Among 8 sheets that contain cadmium, we look for an ionisation energy of 7.33 eV. Anything within 0.10 eV will do. The ionisation energy comes from PBE0@PBE calculations in GPAW 26.7.0, done for one candidate after another. The structures used here were not relaxed with the same method. They had been relaxed with PBE+D3(BJ) first.

The table below lists the band gap for each candidate. These values come from earlier calculations.

```
candidate          form  band gap (eV)
CdCl2          2 layers            5.8
CdPbTe2        2 layers            1.9
CdBiClO2       2 layers            4.8
CdSbSe3    single layer            2.3
MgCdI4         4 layers            3.9
ZnCdCl4        2 layers            6.0
CdMoTeO6   single layer            5.5
MgCdCl4    single layer            6.5
```

We can use a trend seen in sheets that contain cadmium. Those with a larger band gap mostly have a higher ionisation energy.

1. The first candidate is CdMoTeO6. Its ionisation energy comes out at 9.32 eV.
2. Since the value exceeds the target, the next candidate should have a smaller band gap. This is CdSbSe3, at 2.3 eV, which yields 6.60 eV.
3. Since the value is too low, a crystal with a larger band gap is chosen next. This is MgCdI4, with 3.9 eV, and it gives 7.26 eV.

This crystal is the one we were looking for.